## Minimum optical phonon frequency of Se (P3_121) as a function of biaxial strain in the (0001) plane

The biaxial strain in the (0001) plane at which Se (P3_121) has a minimum optical phonon frequency of 131.17 cm⁻¹ (tolerance 0.70 cm⁻¹) is determined from a series of PBE+D3(BJ) calculations with the unnamed plane-wave code. Calculations are available only at -3, -1.5, 0, +1.5 and +3 %.

Run 1: +1.5 %, result 121.40 cm⁻¹.

Below target, direction unknown. A second run at +3 % gives 117.25 cm⁻¹.

A straight line through the last two runs reaches the target at about -2.0 %. The nearest available setting is -1.5 %, which gives 128.48 cm⁻¹.

By a linear estimate from the two latest runs, the target lies at about -2.6 %. The run is made at -3 %, the nearest possible setting, and gives 131.26 cm⁻¹.

This is within the tolerance of the target, and the search ends.